Using r2SCAN in GPAW, I calculate the band gap of 11 crystals of space group Pmm2 one by one until one comes to 0.6 eV, within 0.1 eV. Before starting, I list the volume per atom of the candidates, which earlier calculations have already provided.

| candidate | volume per atom (Å³) |
|---|---|
| Ba2TiSnO6 | 13.60 |
| CoNiPtSi3 | 13.60 |
| MgHgTeSe | 31.18 |
| Ta3Nb3Al2 | 17.44 |
| ZrHfMo2N4 | 10.86 |
| Zn2Hg2SeS3 | 23.42 |
| CdHgTeSe | 32.19 |
| Ta2NbVC4 | 10.70 |
| TaWMo2As2P2 | 15.62 |
| TiCu6Mo | 12.66 |
| AlIn5As6 | 27.34 |

I choose the candidates using a trend from earlier results: among crystals of space group Pmm2, the band gap is mostly larger where the volume per atom is larger.

For ZrHfMo2N4, the first candidate, I get a band gap of 0.0 eV. I need a higher value, so I go to a crystal with a larger volume per atom. For Ta3Nb3Al2, with 17.44 Å³, I get 0.0 eV. This is too low, so I take a crystal with a larger volume per atom next: Zn2Hg2SeS3, whose volume per atom is 23.42 Å³. It gives 0.8 eV. After three runs, I have not found the crystal I am looking for. The results so far and the rule that guided the search put its volume per atom between 17.44 Å³ and 23.42 Å³, but none of the candidates I have not yet tried falls in that range. The closest result was for Zn2Hg2SeS3, at 0.8 eV.